**A search for a wanted elastic constant C11 among crystals of space group I4mm that contain oxygen**

The task is to find, among 12 crystals of space group I4mm that contain oxygen, a crystal with an elastic constant C11 of 214.8 GPa. The tolerance is 3.0 GPa. The calculations use SevenNet-l3i5 in SevenNet, one candidate at a time.

For each candidate, earlier calculations provide the formation energy. The table collects these values.

```
candidate  formation energy (eV/atom)
KLaIrO4                         -1.84
Sr3ZrRuO7                       -2.51
LaAlPbO4                        -2.56
LaTiAgO4                        -2.54
SnPbTeO2                        -0.92
NaLaIrO4                        -1.83
Sr3HfSnO7                       -2.79
BaSrIrO4                        -1.89
Sr3NbAlO7                       -2.86
CsLaIrO4                        -1.69
NaLaTiO4                        -2.96
CaLaAlO4                        -3.19
```

Within crystals of space group I4mm that contain oxygen, crystals with a higher formation energy mostly show a lower elastic constant C11. This comes from earlier results. It guides which candidate we try. We start with LaTiAgO4. The calculation gives 218.2 GPa. The result is too high. The search moves to a higher formation energy. The next candidate is Sr3ZrRuO7, at -2.51 eV/atom. It yields 260.1 GPa. Against the rule of thumb, Sr3ZrRuO7 moved the value away from the target. The formation energy is therefore not the only thing that matters. The search proceeds. Since the result is too high, the next candidate has a higher formation energy. It is KLaIrO4, whose formation energy is -1.84 eV/atom. The calculation gives 216.3 GPa. This is within the tolerance of the target. This crystal is the one we were looking for.